### Screening films that contain sulfur by electron affinity

The task is to find, among 13 films that contain sulfur, a crystal whose electron affinity is 4.300 eV to within 0.060 eV. I run PBE calculations in VASP 6.6.1 for one candidate after another. The table shows the band gap of the candidates, taken from earlier calculations.

| candidate | crystal structure | film | band gap (eV) |
|---|---|---|---|
| In2CS(11-20) | R3m | 7.7 Å | 0.551 |
| Zn5TeSe2S2(100) | I-4m2 | 6.1 Å | 1.459 |
| GaCuSeS(010) | Cc | 3.9 Å | 1.974 |
| ZnHg2Se2S(010) | Cm | 4.2 Å | 1.480 |
| Zn2SeS(11-20) | P3m1 | 7.9 Å | 2.328 |
| TlBiS2(11-20) | R-3m | 4.2 Å | 1.975 |
| ZnCdHg2S4(010) | Cm | 4.1 Å | 1.696 |
| AlInS3(10-10) | R-3 | 3.7 Å | 1.938 |
| Mg4CdS5(11-20) | R3m | 6.1 Å | 2.655 |
| Ga2CS(11-20) | R3m | 8.8 Å | 0.683 |
| Mg2SO(110) | P4/mmm | 14.6 Å | 3.080 |
| Mg2Zn3SnSe3S3(10-10) | P31m | 18.1 Å | 1.321 |
| TiS2(001) | Fd-3m | 9.8 Å | 0.196 |

Earlier results for films that contain sulfur show that those with a larger band gap mostly have a smaller electron affinity. I use this to guide my choice.

I begin the search with TlBiS2(11-20) and obtain an electron affinity of 3.007 eV. Too low, so the next candidate should have a smaller band gap. I pick In2CS(11-20), with 0.551 eV, which gives 4.369 eV. If I draw a straight line through the last two results, the target falls at a band gap of about 0.623 eV. The closest remaining candidate is Ga2CS(11-20), at 0.683 eV, and it yields 4.287 eV. This candidate is the one I wanted, found after three runs.